At which strain along [11-20] under uniaxial stress does the band gap of GaSe (R3m) reach 1.858 eV, within 0.007 eV? Calculations with HSE06+D3 in VASP 6.6.1 answer this. Runs are possible only at 0, +0.5, +1 and +1.5 %.

The first run, at 0 %, gives 1.890 eV.
The first run used a setting at one end of the range. Its value was too high. Only settings on one side remain. The next run uses +1 %. It gives 1.801 eV.
By a straight line through the last two results, the target lies at about +0.36 %. The nearest setting available is +0.5 %. There the result is 1.854 eV.
This is within the tolerance of the target. The search ends with three runs in total.